# Screening films that contain tantalum for a target surface energy

Sought is the one among 11 films that contain tantalum whose surface energy equals 3.24 J/m² within 0.10 J/m². Each candidate is calculated in turn with r2SCAN using the unnamed plane-wave code.

Listed below is the mean nearest-neighbour distance for each candidate, as found in earlier calculations.

| candidate | crystal structure | film | mean nearest-neighbour distance (Å) |
|---|---|---|---|
| HfTaNbC3(010) | Imm2 | 9.0 Å | 2.1684 |
| Ta4NbC4(001) | I4/m | 4.4 Å | 2.1487 |
| Ta8Pt(100) | I4/mmm | 4.8 Å | 2.7108 |
| TaNb2N3(11-20) | P-6m2 | 5.9 Å | 2.1058 |
| TaMoN(110) | P4/nmm | 8.7 Å | 2.1482 |
| TaVO5(010) | P2_1/m | 9.3 Å | 1.7749 |
| Li2TaNbO6(11-20) | R-3 | 10.3 Å | 1.8848 |
| TaNbRu2(110) | P4/mmm | 4.3 Å | 2.6113 |
| TaNbP2(010) | Pc | 18.7 Å | 2.5012 |
| SrTa2O6(10-11) | P-31m | 10.4 Å | 1.9677 |
| TaNbC2(11-20) | P-6m2 | 7.3 Å | 2.0804 |

Among films that contain tantalum, a larger mean nearest-neighbour distance has mostly gone with a higher surface energy in earlier results, and the search uses this as a guide.

First comes TaNbC2(11-20), whose surface energy comes out as 2.48 J/m². The next candidate, TaNbP2(010), has a larger mean nearest-neighbour distance (2.5012 Å), as the last result was too low. It gives 2.32 J/m². For TaNbP2(010), the value moved the wrong way despite the mean nearest-neighbour distance, which shows that the mean nearest-neighbour distance does not decide everything. The search continues from here. For Ta8Pt(100), chosen for its larger mean nearest-neighbour distance of 2.7108 Å after a result that was too low, the calculation gives 3.27 J/m². The target of 3.24 J/m² is met within the tolerance by this crystal, and no further candidates are needed.